Using PBEsol in VASP 6.6.1, we looked for the share of N replaced by P at which the bulk modulus of AlN (zinc blende) comes to 204.48 GPa, allowing a deviation of 6.00 GPa. Calculations are available only at 0, 25, 50, 75 and 100 %, so the answer is limited to these settings.

The first run, at 100 %, gives 86.84 GPa. With the first run at an extreme setting giving too low a value, there was only one way to go, and 50 % was run next, giving 124.59 GPa. The last step helped but did not go far enough, so 25 %, further along, came next and gave 155.50 GPa. Since the value moved toward the target without reaching it, we went on to 0 %, which yields 202.09 GPa. The result falls within the tolerance, so no further runs are needed. In total the search took four runs.